The task is to find, among 10 crystals of three elements, a crystal whose effective hole mass is 0.136 mₑ to within 0.010 mₑ. I run PBEsol+D3 calculations in GPAW 26.7.0 for one candidate after another. The geometries were fixed in advance by a relaxation with r2SCAN, and these calculations used them as they were.

For each candidate, the minimum direct gap is known from earlier calculations and is given here.

```
candidate,structure,minimum direct gap (eV)
AlGa2As3,Cm,0.774
AlGa2P3,Cm,1.680
Al3InP4,P-4m2,1.464
Zn5Cd3S8,P3m1,1.120
MgZn5Te6,Pmm2,1.272
Ga5As3P2,Imm2,0.916
Al2CdTe4,I-4,1.623
LiMgSb,P6_3mc,1.202
Zn3BeS4,P3m1,2.487
AlGa2N3,Imm2,2.532
```

Earlier results for crystals of three elements show that those with a larger minimum direct gap mostly have a larger effective hole mass. I use this to guide my choice. The first candidate is MgZn5Te6. Its effective hole mass comes out as 0.209 mₑ. The result lies above the target. Next I take Ga5As3P2, with a smaller minimum direct gap of 0.916 eV, and obtain 0.139 mₑ. So this is the crystal the search was after, and I stop here.